**Al2GaInSb4 (Cm): choice of strain along [001] under uniaxial stress for a target uniaxial stress**

PET-OMat-S calculations in UPET are used to find the strain along [001] under uniaxial stress that gives Al2GaInSb4 (Cm) a uniaxial stress of 0.255 GPa. A result within 0.070 GPa counts as a match. The settings that can be computed are -1, -0.5, +0.5 and +1 %.

Starting at +1 % gives a value of 0.607 GPa.

The last result was too high. The choice of the next setting follows from the fact that more stretching needs more tensile stress. That setting is −0.5 %. It yields −0.377 GPa.

A linear estimate from the last two runs puts the target near +0.46 %. The run is made at +0.5 %, the closest available setting. The result is 0.282 GPa.

The search ends here, after three runs. The result is within the tolerance.